At which biaxial strain in the (0001) plane does GaIn5N6 (P3m1) attain a volume per atom of 14.97 Å³, within a tolerance of 0.06 Å³? Calculations with PBEsol in VASP are used to answer this. Runs can be carried out at -3, -1.5, 0, +1.5 and +3 % only.

A first calculation is carried out at 0 %. It gives 14.81 Å³.

The present value is too low. As stretching a crystal usually gives it more volume, the appropriate next setting is +1.5 %. The calculation at this setting gives 15.10 Å³.

Since 0 % and +1.5 % are neighbours and their results fall on either side of 14.97 Å³ without meeting the tolerance, no further setting remains to be tried. Of the two, +1.5 % comes closest, with 15.10 Å³. Interpolating linearly gives an estimate of about +0.8 %.